Setting the strain along [100] under uniaxial stress so that Al2GaIn3N6 (Cm) has the required mean nearest-neighbour distance

Which strain along [100] under uniaxial stress gives Al2GaIn3N6 (Cm) a mean nearest-neighbour distance of 1.9669 Å, within 0.0004 Å? Runs with PBEsol in SIESTA settle this. Calculations can only be run at the following settings: -3, -2, -1 and 0 %.

The first run, at -2 %, gives 1.9640 Å. At present the value is too low. It is known that stretching a crystal usually moves its atoms apart, so the search moves to 0 %. This gives 1.9696 Å. Linearly, the target would lie at about -1.0 %. The closest setting available is -1 %. It gives 1.9667 Å. That is close enough to the target, so we stop here.